The candidates are 13 crystals of space group P3m1 that contain nitrogen. The goal is an elastic constant C33 of 372.37 GPa, within 9.00 GPa. We calculate the elastic constant C33 of one candidate after another, with PBE in VASP 6.6.1. We already have the mean nearest-neighbour distance of each candidate from earlier calculations. They are listed below.

```json
[
  {"candidate": "Al3SbPN", "mean nearest-neighbour distance (Å)": 2.194},
  {"candidate": "InBPN", "mean nearest-neighbour distance (Å)": 1.828},
  {"candidate": "TaNbN", "mean nearest-neighbour distance (Å)": 2.173},
  {"candidate": "GaBPN", "mean nearest-neighbour distance (Å)": 1.786},
  {"candidate": "AlBPN", "mean nearest-neighbour distance (Å)": 1.777},
  {"candidate": "Al3AsPN", "mean nearest-neighbour distance (Å)": 2.173},
  {"candidate": "B4AsPN2", "mean nearest-neighbour distance (Å)": 1.716},
  {"candidate": "Ga3AlN4", "mean nearest-neighbour distance (Å)": 1.942},
  {"candidate": "ScAl2InN4", "mean nearest-neighbour distance (Å)": 1.973},
  {"candidate": "Al2GaAs2N", "mean nearest-neighbour distance (Å)": 2.195},
  {"candidate": "ZnSiN2", "mean nearest-neighbour distance (Å)": 1.792},
  {"candidate": "MgSiN2", "mean nearest-neighbour distance (Å)": 1.793},
  {"candidate": "Al2InN3", "mean nearest-neighbour distance (Å)": 1.934}
]
```

Earlier results for crystals of space group P3m1 that contain nitrogen show that a larger mean nearest-neighbour distance mostly goes with a lower elastic constant C33. We use this to choose.

1. AlBPN is calculated first. Its elastic constant C33 is 382.12 GPa.
2. Too high. Next is ZnSiN2, whose mean nearest-neighbour distance is larger (1.792 Å). The result is 367.41 GPa.

So this is the crystal we wanted. It meets 372.37 GPa.